The question is which strain along [11-20] under uniaxial stress gives NbWTe2S2 (P3m1) a volume per atom of 22.70 Å³, within 0.02 Å³. It is answered by calculations with rev-vdW-DF2, carried out in CP2K. Calculations are available only at the following settings: -3, -2, -1 and 0 %.

The first run, at 0 %, gives 22.83 Å³. As the result to date is too high, and because stretching a crystal usually gives it more volume, the search moves to -2 %. This gives 22.56 Å³. A linear estimate from the last two runs puts the target at about -1.0 %. The closest setting available is -1 %, and it gives 22.69 Å³. At -1 %, with 22.69 Å³, the target of 22.70 Å³ is met after three runs.